Finding the biaxial strain in the (001) plane at which Co2Pd3Si10 (I4/mmm) reaches a target volume per atom

Which biaxial strain in the (001) plane gives Co2Pd3Si10 (I4/mmm) a volume per atom of 14.28 Å³? We accept results within 0.01 Å³. The calculations use the unnamed code with r2SCAN. We can only run the calculation at -1.6, -0.8, 0, +0.8 and +1.6 %. No other settings are available.

The first run, at 0 %, gives 14.38 Å³. So far the result is too high. Because stretching a crystal usually gives it more volume, the next setting is -1.6 %. It gives 14.28 Å³. This meets the target. The search is over after two runs.